The question here is at which pressure the lattice parameter c of ZrHfO4 (P-4m2) reaches 5.1588 Å, to within 0.0060 Å. We answer it with PET-MAD-S 1.6 calculations in UPET 0.3.1. The runs are restricted to 0, 2.5, 5 and 10 GPa. No other settings can be used.

At 10 GPa, the first value obtained is 5.1010 Å. The value so far is too low. Since pressure usually shortens the lattice parameters, the next run moves to 2.5 GPa, which gives 5.1884 Å.

A linear estimate from the last two runs gives about 5.0 GPa. The nearest setting we can use is 5 GPa, and it yields 5.1573 Å. That is close enough to the target of 5.1588 Å, and the search stops after three runs.